A maximum zone-centre phonon frequency without LO shift of 188 cm⁻¹, within 20 cm⁻¹, is sought among 12 crystals that contain tellurium. Candidates are calculated one after another with PBE in Quantum ESPRESSO.

Earlier calculations provide the volume per atom of all candidates. They are collected in the table below.

| candidate | volume per atom (Å³) |
|---|---|
| RuTe2 (Pnnm) | 23.67 |
| ZnBeTeSe (P3m1) | 23.13 |
| BiTe (rock salt) | 34.21 |
| TaCu3Te4 (P-43m) | 27.05 |
| HgTe (zinc blende) | 37.03 |
| PbTe (zinc blende) | 49.17 |
| Rb2TeF6 (Fm-3m) | 21.66 |
| WTeO6 (R-3) | 12.74 |
| Zn3Te2Se (Imm2) | 27.41 |
| K2Te (antifluorite) | 45.97 |
| Hg2TeSe (P3m1) | 33.92 |
| LiSbTeSe (P3m1) | 26.23 |

Among crystals that contain tellurium, a larger volume per atom mostly goes with a lower maximum zone-centre phonon frequency without LO shift, according to earlier results. The search made use of this.

The search starts with HgTe. The result is 97 cm⁻¹. This lies below the target. A smaller volume per atom is needed. Hg2TeSe has 33.92 Å³ and gives 148 cm⁻¹. This is too low. A crystal with a smaller volume per atom is next. This is Zn3Te2Se, with a volume per atom of 27.41 Å³. It gives 200 cm⁻¹. This is the crystal that was looked for. No further crystals were checked.